# How the biaxial strain in the (0001) plane sets the volume per atom of HfSnS4 (P3m1)

The aim here is to find the biaxial strain in the (0001) plane at which HfSnS4 (P3m1) has a volume per atom of 21.97 Å³, give or take 0.06 Å³, using calculations with PBE+D3(BJ) in GPAW 26.7.0. The calculations can only be run at a fixed set of settings, however: -2, -1, 0, +1 and +2 %.

The first run, at 0 %, gives 22.26 Å³. At this point the value is too high. It is well established that stretching a crystal usually gives it more volume, so -1 % is the sensible next step. It gives 21.94 Å³.

That is within the tolerance, so the search stops here. Between the runs, an interpolation puts exactly 21.97 Å³ at about -0.91 %.